# Controlling the volume per atom of C (P6_3/mmc) with the strain along [1-100] under uniaxial stress: a worked exercise

Our target is a volume per atom of 8.92 Å³ for C (P6_3/mmc), with a tolerance of 0.01 Å³. The quantity to vary is the strain along [1-100] under uniaxial stress. Calculations are done with rVV10 in VASP. Runs are possible only at the settings -0.75, 0, +0.75 and +1.5 %.

We begin at 0 %. The result is 8.86 Å³. The value so far is too low. We know that stretching a crystal usually gives it more volume. This tells us which side to search. The next setting is +1.5 %, and it gives 8.98 Å³. A straight line through the last two runs reaches the target at about +0.75 %. The nearest available setting is +0.75 %. It gives 8.92 Å³. That is close enough to 8.92 Å³. No further run is needed.